For Sc2Ge2O7 (C2/m), the question was at which pressure its lattice parameter a would equal 6.5182 Å, within 0.0040 Å. It was answered with r2SCAN calculations run in VASP. The calculations could be set up only at the following settings: 0, 3, 6, 9 and 12 GPa.

The starting point was 0 GPa, where the value came out as 6.5732 Å. The last value was too high. The next setting, 3 GPa, was taken from the side indicated by the fact that pressure usually shortens the lattice parameters, and the run gave 6.5427 Å. A linear estimate from the last two runs put the target at about 5.4 GPa, so the next run was at 6 GPa, the closest setting available. It gave 6.5170 Å. The result matched the target of 6.5182 Å within the tolerance, and no further runs were made.